The task is to find, among 14 crystals of three elements, one with a maximum zone-centre phonon frequency without LO shift of 222.6 cm⁻¹, give or take 10.0 cm⁻¹. Candidates are calculated one by one with vdW-DF-cx in SIESTA 5.4.2. Earlier calculations already give the mean nearest-neighbour distance of each candidate, as the table below shows.

```
candidate         structure  mean nearest-neighbour distance (Å)
CuBSe2                I-42d                               2.1814
Al2SbAs               P-4m2                               2.5516
Zr2CN                P4/mmm                               2.3130
GeSnPb2               P-4m2                               2.8293
TiPbSb2                 R3m                               2.7385
CaAuAs             P6_3/mmc                               2.7870
OsSnSe               Pmn2_1                               2.5281
Zn2IN                  P3m1                               2.1541
ZrHf2S6                 R-3                               2.5389
TiGeO3     cubic perovskite                               2.0889
Ta2VP3                  P-6                               2.4113
KTaS3                   R3c                               2.4628
LaFeSi               P4/nmm                               2.5479
LiSbTe2               P-3m1                               3.0127
```

Earlier results for crystals of three elements show that those with a larger mean nearest-neighbour distance mostly have a lower maximum zone-centre phonon frequency without LO shift, which helps to guide the choice.

1. Beginning with Zr2CN, we obtain a maximum zone-centre phonon frequency without LO shift of 522.9 cm⁻¹.
2. That is too high, so the next candidate should have a larger mean nearest-neighbour distance: CaAuAs, with 2.7870 Å. It gives 227.3 cm⁻¹.

This is the crystal being sought, so the search ends here.